# Picking a crystal from crystals that contain zinc by its volume per atom

Which of these 14 crystals that contain zinc has a volume per atom of 22.41 Å³, within 0.80 Å³? I calculated the volume per atom with PBEsol in VASP, one candidate at a time.

This table gives the mean atomic mass of each candidate, known before the search.

| candidate | structure | mean atomic mass (u) |
|---|---|---|
| ZnCu | zinc blende | 64.5 |
| ZnS | CsCl type | 48.7 |
| ZnCd2Te3 | Cmmm | 112.2 |
| ZnPt | P4/mmm | 130.2 |
| ZnSe2 | rutile | 74.4 |
| ZnGeP2 | I-42d | 50.0 |
| ZnCdO2 | P3m1 | 52.4 |
| TiZnO3 | R-3 | 32.2 |
| Sr3Zn | Cu3Au type | 82.1 |
| RbZnBr3 | R-3 | 78.1 |
| ZnO | Cmcm | 40.7 |
| Mg3ZnS4 | P4mm | 33.3 |
| ZnGeAs2 | I-42d | 72.0 |
| ZnCu | CsCl type | 64.5 |

In earlier results for crystals that contain zinc, the volume per atom is mostly larger when the mean atomic mass is higher. This trend guides the choice.

The first candidate is ZnCu (zinc blende), and its volume per atom comes out as 20.08 Å³.

Since the result is below the target, I picked ZnGeAs2, with a higher mean atomic mass of 72.0 u. Its result is 22.44 Å³.

That is close enough to 22.41 Å³, so the search ends with this crystal.